At which biaxial strain in the (010) plane does the mean nearest-neighbour distance of Cs3Rb2KBr3Cl3 (Cmm2) reach 3.5478 Å, within 0.0010 Å? We answer this with PET-OMat-S calculations in UPET 0.3.1. Runs are restricted to 0, +1.2, +2.4 and +3.6 %, and no other settings can be requested.

A first run at +2.4 % yields 3.5344 Å. The result lies below the target. To find the direction, a second run at +3.6 % follows, giving 3.5240 Å. The last two runs, joined by a straight line, point to about +0.9 %. The closest setting we can use is +1.2 %, giving 3.5447 Å. This moves toward the target without reaching it. Going on to 0 % gives 3.5485 Å. With this result inside the tolerance, the search is complete.